Finding the biaxial strain in its plane that gives InTe (single layer) a target band gap

At which biaxial strain in its plane does the band gap of InTe (single layer) come to 1.49 eV, within 0.02 eV? Calculations with PBEsol in GPAW 26.7.0 answer the question. Runs exist only at the following settings: 0, +0.5, +1 and +2 %.

Starting at +0.5 %, the calculation gives 1.58 eV.

That is too high, and one run does not show which way to go, so a second run follows at +2 %. It gives 1.29 eV.

From a linear estimate through the last two points, the target lies near +0.97 %. We take +1 %, the nearest setting, and get 1.48 eV.

That matches the target of 1.49 eV within the tolerance, and the search ends after three runs.